## Screening of films that contain cobalt for a target maximum atomic spin moment

A maximum atomic spin moment of 1.88 μB, within 0.04 μB, is the target for a search among 11 films that contain cobalt. Each candidate is calculated in turn with RPBE in VASP 6.6.1. All structures had previously been relaxed using PBEsol.

The density of states near the Fermi level of each candidate is known from earlier calculations and is listed below.

```
candidate	crystal structure	film	DOS within 0.2 eV of the Fermi level (states/eV per atom)
CoCu(11-20)	WC type	6.1 Å	1.0
MnFe2Co(110)	P4mm	7.9 Å	1.2
CoAu(111)	–	8 Å, Au at the surface	0.4
CoPd(111)	–	8 Å, Pd at the surface	0.9
FeCo2Ni2(100)	C2/m	14.2 Å	1.1
CoNiPd2(110)	Pmm2	10.6 Å	1.2
InFeCo2(110)	Heusler	8.3 Å	0.8
CoCu2(110)	I4/mmm	8.7 Å	0.8
Co2Cu2Ag(001)	C2/m	4.3 Å	0.9
FeCo(111)	–	8 Å, Fe at the surface	1.2
CoCu3(110)	P4/mmm	7.0 Å	0.7
```

For films that contain cobalt, earlier results indicate that the maximum atomic spin moment is mostly larger where the density of states near the Fermi level is higher. Candidates are chosen accordingly. The first candidate is CoCu2(110), with a calculated maximum atomic spin moment of 1.78 μB. With the result too low, CoPd(111) is calculated next, as its density of states near the Fermi level of 0.9 states/eV per atom is higher. The value obtained is 1.75 μB. The value obtained for CoPd(111) moved in the wrong direction, so the density of states near the Fermi level alone does not decide the outcome. Further candidates are calculated. As the last value lies below the target, CoCu(11-20), with a higher density of states near the Fermi level of 1.0 states/eV per atom, follows. It yields 1.85 μB. This result is close enough to 1.88 μB, and the crystal is taken as the one sought. In total, three runs were made.